Search over pressure for a wanted lattice parameter a in Ba2ZrTiO6 (P4/mmm)

Runs with PBEsol in Quantum ESPRESSO are to find the pressure at which the lattice parameter a of Ba2ZrTiO6 (P4/mmm) is 4.041 Å, within 0.005 Å. Settings other than 0, 4, 8, 12 and 16 GPa cannot be run.

Start at 0 GPa, giving 4.100 Å.

Value too high. Because pressure usually shortens the lattice parameters, the search moves to 8 GPa. Result: 4.041 Å. This is within tolerance, and the search ends after two runs.